Biaxial strain in the (001) plane that gives CoNi3Si2Ge2 (Pm) the wanted mean nearest-neighbour distance

The workflow varies the biaxial strain in the (001) plane for CoNi3Si2Ge2 (Pm). It stops when the calculated mean nearest-neighbour distance is within 0.001 Å of 2.298 Å. All runs use PBEsol in the unnamed code. Calculations are restricted to the settings 0, +0.5, +1 and +1.5 %.

A first calculation is made at 0 %. It returns 2.288 Å. The value so far is too low. Since stretching a crystal usually moves its atoms apart, the next setting is taken from the side this points to. That setting is +0.5 %. It gives 2.291 Å. A linear estimate from the last two runs puts the target near +1.67 %. The closest setting that can be used is +1.5 %. It gives 2.298 Å. The target of 2.298 Å is reached within the tolerance. The search stops after three runs.

All runs from this workflow are collected in the following table. They appear in the order of execution.

| strain (%) | mean nearest-neighbour distance (Å) |
|---|---|
| 0 | 2.288 |
| 0.5 | 2.291 |
| 1.5 | 2.298 |